Goal: among 13 crystals that contain zinc, find one whose minimum direct gap is 2.45 eV within 0.10 eV. Calculations use PBE0 in VASP, one crystal at a time. Geometries were taken from an earlier relaxation with PBE.

We already have the mean atomic mass for each crystal, listed below.

| candidate | mean atomic mass (u) |
|---|---|
| Zn4TeSe3 (P-43m) | 78.25 |
| ZnGeN2 (R3m) | 41.51 |
| Zn3CdTe2SeS (Cm) | 84.35 |
| HgZnTe2 (P3m1) | 130.29 |
| Zn5CdS6 (P3m1) | 52.64 |
| MgZn2S3 (P3m1) | 41.87 |
| MgZn5S6 (P3m1) | 45.30 |
| ZnPb2S3 (P-3m1) | 95.99 |
| MgZn2Se3 (P3m1) | 65.33 |
| Zn3HgTe2SeS (Cm) | 95.37 |
| MgZnO2 (P3m1) | 30.42 |
| ZnGeN2 (P2_1/c) | 41.51 |
| ZnTe (wurtzite) | 96.49 |

For crystals that contain zinc, those with a higher mean atomic mass mostly have a smaller minimum direct gap. We use this to choose the next candidate. The first candidate is MgZn5S6. Its minimum direct gap comes out as 4.02 eV. The value is above the target. We move to a higher mean atomic mass and try Zn3HgTe2SeS (95.37 u), which gives 1.82 eV. The linear estimate is a mean atomic mass of about 81.03 u. The closest remaining candidate is Zn4TeSe3, at 78.25 u, which gives 2.73 eV. Fitting a straight line to the last two results points to about 83.52 u in mean atomic mass. Among those left, Zn3CdTe2SeS is nearest with 84.35 u. Its result is 2.20 eV. No crystal was found. The wanted mean atomic mass should fall between 78.25 u and 84.35 u, going by the results and the rule behind the search. None of the remaining candidates falls there. Zn3CdTe2SeS came closest, with 2.20 eV. The target was 2.45 eV.